## Searching among crystals that contain sulfur for a crystal with a given mean nearest-neighbour distance

I search 12 crystals that contain sulfur for a mean nearest-neighbour distance of 2.57 Å, allowing 0.02 Å. One candidate at a time, I compute the mean nearest-neighbour distance with LDA in VASP. The mean atomic mass of each candidate is already known and listed below.

<table>
<tr><th>candidate</th><th>mean atomic mass (u)</th></tr>
<tr><td>LaS (NiAs type)</td><td>85</td></tr>
<tr><td>BaS (P6_3/mmc)</td><td>85</td></tr>
<tr><td>WS2 (P6_3/mmc)</td><td>83</td></tr>
<tr><td>YS (rock salt)</td><td>60</td></tr>
<tr><td>RuS2 (rutile)</td><td>55</td></tr>
<tr><td>MgZn4S5 (R3m)</td><td>45</td></tr>
<tr><td>AlCdS2Cl (P2/m)</td><td>48</td></tr>
<tr><td>HfSnTe2S2 (Pm)</td><td>103</td></tr>
<tr><td>Al4Cd2Se7S (R3m)</td><td>66</td></tr>
<tr><td>Sc2GaInS6 (P-6m2)</td><td>47</td></tr>
<tr><td>Sb4TeSO4 (Cmmm)</td><td>71</td></tr>
<tr><td>Cd3SeS2 (P-3m1)</td><td>80</td></tr>
</table>

I choose using a trend from earlier results for crystals that contain sulfur: where the mean atomic mass is higher, the mean nearest-neighbour distance is mostly larger as well.

My first choice is RuS2, which gives 2.29 Å.

Since that falls short, I pick Cd3SeS2, with the higher mean atomic mass of 80 u. Its result is 2.70 Å.

A linear estimate from the last two results gives a mean atomic mass of about 72 u. The closest remaining candidate is Sb4TeSO4 (71 u), which yields 2.42 Å.

I made three runs in total. Taken together with the guiding rule, they narrow the mean atomic mass of the wanted crystal to the range between 71 u and 80 u. Among the candidates still untried, none has a mean atomic mass there, so I end the search without a result. The closest value was 2.70 Å, for Cd3SeS2.